Searching crystals that contain zinc for a given longitudinal speed of sound

Among 14 crystals that contain zinc, we seek a longitudinal speed of sound of 3.879 km/s, allowing a deviation of 0.090 km/s. Calculations with PET-MAD-S 1.6 in UPET proceed one candidate at a time.

Earlier calculations give the volume per atom of each candidate, as the following table lists.

```
candidate    structure  volume per atom (Å³)
ZnHg3Te2Se2         Pm                30.697
ZnCuAu            Imma                15.523
Zn3Te2S             Cm                25.308
MgZn4Te3Se2      I-4m2                26.894
Zn6Te5Se            Cm                27.482
ZnHgSeS            R3m                24.352
Li2ZnAl          F-43m                14.737
Mg3ZnSe4          R-3m                20.128
ZnHg2Te2Se        Imm2                30.962
Mg3Zn3Se2S4         R3                22.243
MgZn3HgTe5         R3m                30.862
MgZn4Te5         I-4m2                29.476
ZnCdTe2          I-42d                31.675
Zn6TeSe3S2          Pm                22.552
```

The choice of the next candidate follows a trend seen in earlier results for crystals that contain zinc: a larger volume per atom mostly comes with a lower longitudinal speed of sound.

The first candidate is Li2ZnAl, and its longitudinal speed of sound comes out as 5.781 km/s. We are above the target and move to Zn6Te5Se, whose volume per atom of 27.482 Å³ is larger. This gives 3.816 km/s. The result meets the target of 3.879 km/s, so this crystal is the one sought.